For CoNiSiGe (P4mm), we look for the biaxial strain in the (100) plane at which the volume per atom equals 12.094 Å³ to within 0.020 Å³. Each run uses PET-OMat-S in UPET. The available runs cover -3, -1.5, 0, +1.5 and +3 % and no other settings.

A first run at 0 % yields 12.266 Å³. Setting −3 % is tried next and gives 12.092 Å³. The choice follows from the last result being too high, since stretching a crystal usually gives it more volume.

With this, the target is met and the search is complete. Between the calculated points, 12.094 Å³ itself would fall at roughly −2.97 %.